At which biaxial strain in the (0001) plane does the in-plane stress of Te (P3_221) reach 0.17 GPa, within 0.04 GPa? Calculations with r2SCAN+D3(BJ) in VASP answer this. The possible settings are -1.6, -0.8, +0.8 and +1.6 %. Values between them were not calculated.

The search starts at −1.6 %. This gives −0.46 GPa.

The last result was too low. In general, more stretching needs more tensile stress. This led to −0.8 % as the next setting, with a result of −0.19 GPa.

The last two runs define a straight line. It meets the target at about +0.27 %. The next run is at +0.8 %, the nearest setting. The result is 0.19 GPa.

This is close enough to the target. The search took three runs in all.